Sought: the biaxial strain in the (110) plane at which Si5Ge (I-4m2) has a band gap of 1.221 eV, within 0.009 eV. Calculated with mBJ in VASP. Before these calculations, each structure was relaxed with PBEsol. No settings other than -1.5, -1, -0.5 and 0 % are available for runs.

First run at -1 %: 1.093 eV. Too low. With one run the direction is unknown, so a second run is made at 0 %: 1.215 eV. The result is within the tolerance, and the search stops.